## The volume per atom of SiC (wurtzite) and the biaxial strain in the (0001) plane needed to hit the target

To see where the volume per atom of SiC (wurtzite) comes to 10.628 Å³ within 0.040 Å³, I varied the biaxial strain in the (0001) plane and calculated each case with PBEsol in VASP 6.6.1. The settings available to me are -1.5, 0, +1.5 and +3 %, and nothing in between.

At 0 %, the first result was 10.357 Å³. The value so far was too low. Since stretching a crystal usually gives it more volume, I knew which side to go to, and the next run at +3 % gave 10.924 Å³. The last two runs, joined by a straight line, point to about +1.4 %. I went with +1.5 %, the closest I could do, which gave 10.638 Å³. This is close enough to 10.628 Å³, and the search ended with that run.